Crystals of space group Pm selected by bulk modulus

Among 9 crystals of space group Pm, one with a bulk modulus of 169 GPa within 4 GPa is sought. Candidates are calculated one after another using PET-OMAD-S in UPET 0.3.1. The table below lists the volume per atom of each candidate, taken from earlier calculations.

```
candidate        volume per atom (Å³)
Al2Ga2In4Sb5As3                 29.23
ScAlGaBP4                       18.40
ScAl2InN4                       12.42
HfTi2TaSi4                      15.13
LaLu4Sc3S12                     21.32
Cu3PS4                          17.05
Mo4SiGe7                        15.24
Sc4AlGa3N8                      12.42
Hf4Ti2C3N3                      11.13
```

Earlier calculations on crystals of space group Pm indicate that volume per atom and bulk modulus mostly move in opposite directions: a larger volume per atom usually accompanies a lower bulk modulus. The candidates are chosen accordingly.

Calculated first, Cu3PS4 has a bulk modulus of 81 GPa.

As the result falls short of the target, the next candidate has a smaller volume per atom. This is Hf4Ti2C3N3, at 11.13 Å³, which gives 240 GPa.

This is too high, so a crystal with a larger volume per atom is taken next: Mo4SiGe7, whose volume per atom is 15.24 Å³. It gives 170 GPa.

This crystal thus meets the target of 169 GPa within the tolerance and ends the search after three runs.